This page records a search among 11 crystals of space group R3m that contain arsenic for a minimum optical phonon frequency of 28 cm⁻¹, with a tolerance of 2 cm⁻¹. Each candidate is calculated in turn with PET-OMAD-S in UPET 0.3.1.

The table below lists the bulk modulus for each candidate, taken from earlier calculations.

```
candidate     bulk modulus (GPa)
Ga7AsN6                   147.20
In5As3P2                   57.03
InBAs2                     68.97
In5Sb3As2                  45.86
Ga2In5As6N                 60.30
Al2Ga5As4P3                70.88
BSbAsP                     65.88
Al5In2Sb2As5               56.53
GaBAs2                     87.76
AlBAs2                     85.47
Al4GaAs2P3                 75.94
```

Previous results for crystals of space group R3m that contain arsenic point to a trend: a higher bulk modulus mostly comes with a higher minimum optical phonon frequency. The search follows this trend. The first candidate is GaBAs2, and its minimum optical phonon frequency comes out as 77 cm⁻¹. Too high, then, so we look for a lower bulk modulus and pick In5Sb3As2 (45.86 GPa). The result is 27 cm⁻¹. That makes this the crystal we were after, and the search is complete.